Which of 10 crystals that contain oxygen has a mean nearest-neighbour distance of 2.3734 Å, within 0.0400 Å? Candidates were calculated one at a time with PBE+D3 in GPAW. Known values of the mean atomic mass for the candidates were as follows:

```
candidate    structure  mean atomic mass (u)
Li2ZnSiGeO6         P2                 25.09
CeO2          fluorite                 57.37
SiP2O7          P6_3/m                 20.20
LiHO               R3m                  7.98
ZnO           wurtzite                 40.69
Bi2SeO2         I4/mmm                105.79
Li2ZnSi2O6          P2                 21.04
GeO2            rutile                 34.88
GeO2            P6_222                 34.88
SrO          rock salt                 51.81
```

Earlier results for crystals that contain oxygen showed that those with a higher mean atomic mass mostly had a larger mean nearest-neighbour distance. This guided the choice of candidates. The calculation for LiHO, taken first, gave 1.3094 Å. This was too low, so a crystal with a higher mean atomic mass came next: CeO2, whose mean atomic mass was 57.37 u. It gave 2.3570 Å. Its result matched 2.3734 Å within the tolerance, which made it the crystal looked for.